Problem: at which biaxial strain in the (0001) plane does the volume per atom of B3Sb2P (P3m1) reach 16.07 Å³, to within 0.04 Å³? We answer this with PBEsol calculations in VASP. Keep in mind that calculations are available only at -1, 0, +1 and +2 %, so the answer has to be one of these settings.

Starting at 0 %, we find 15.78 Å³.

So far the result is too low. Recall that stretching a crystal usually gives it more volume. Following that, we try +2 % next and obtain 16.32 Å³.

The linear estimate through the last two runs is about +1.1 %. At +1 %, the nearest setting available, the result is 16.05 Å³.

That is close enough to the target of 16.07 Å³, and the search ends after three runs.

To close, the table shows all runs in the order in which they were made.

```
strain (%)  volume per atom (Å³)
0                          15.78
2                          16.32
1                          16.05
```